**Finding the pressure that gives HfVW2N2 (P4mm) a set volume per atom**

We want the pressure at which the volume per atom of HfVW2N2 (P4mm) reaches 12.02 Å³, within 0.02 Å³. PET-OMat-S calculations in UPET 0.3.1 answer this. We can run the calculation only at 0, 2, 4, 6 and 8 GPa.

At 0 GPa the calculation gives 12.27 Å³. Our current result is too high. Because pressure lowers the volume per atom, we choose 2 GPa next. That run gives 12.18 Å³. The linear estimate from the last two runs is about 5.6 GPa. The nearest setting we can use is 6 GPa. The result is 12.02 Å³. This lies within the tolerance of the target, so the search ends.